The biaxial strain in the (001) plane at which W2MoO9 (Cmmm) reaches a target mean nearest-neighbour distance

The mean nearest-neighbour distance of W2MoO9 (Cmmm) is calculated at several values of biaxial strain in the (001) plane with PBE in VASP, until it reaches 1.932 Å to within 0.001 Å. Calculations are available only at 0, +1.2, +2.4 and +3.6 %.

At 0 %, the first calculation gives 1.915 Å. At this stage the result is too low. It is known that stretching a crystal usually moves its atoms apart, so the search moved to +2.4 %, which gave 1.931 Å. The result is within the tolerance, and no further runs are needed.